### Which biaxial strain in the (100) plane yields the wanted volume per atom in ZrHfO4 (P-4m2)

At what biaxial strain in the (100) plane does the volume per atom of ZrHfO4 (P-4m2) reach 11.64 Å³, within 0.04 Å³? Calculations with LAK in VASP answer this. Runs are possible only at -3, -1.5, 0, +1.5 and +3 %.

A first calculation at 0 % gives 11.45 Å³. So far the result is too low. We know that stretching a crystal usually gives it more volume. That points to +1.5 %, which gives 11.66 Å³. The target is 11.64 Å³, and this result lies within the tolerance. We stop here.